### Locating the strain along [0001] under uniaxial stress at which YSc2N3 (P-3m1) attains a required density

We sought the strain along [0001] under uniaxial stress at which the density of YSc2N3 (P-3m1) reaches 4.840 g/cm³, within 0.006 g/cm³, using PBE calculations in the unnamed plane-wave code. Runs are available at -2, -1, 0, +1 and +2 % and at no other settings.

The first run, at 0 %, gives 4.868 g/cm³.
Because stretching a crystal usually lowers its density, a result that is too high points towards +1 %. The calculation at that setting gives 4.837 g/cm³.
The search therefore ends at +1 %, with 4.837 g/cm³, after two runs.